# Finding the pressure that gives Al2SbAs (P4/mmm) a target lattice parameter c

The aim of this search is to find the pressure at which the lattice parameter c of Al2SbAs (P4/mmm) reaches 5.46 Å, within 0.01 Å. Each run is a TPSS calculation in VASP. The set of settings for which runs can be carried out is fixed to 0, 1, 2 and 4 GPa.

The search starts at 0 GPa, where the result is 5.51 Å. Because pressure usually shortens the lattice parameters, and the value so far is too high, the workflow moves to 2 GPa. This run gives 5.46 Å. With this result inside the tolerance, the workflow stops, having used two runs in total.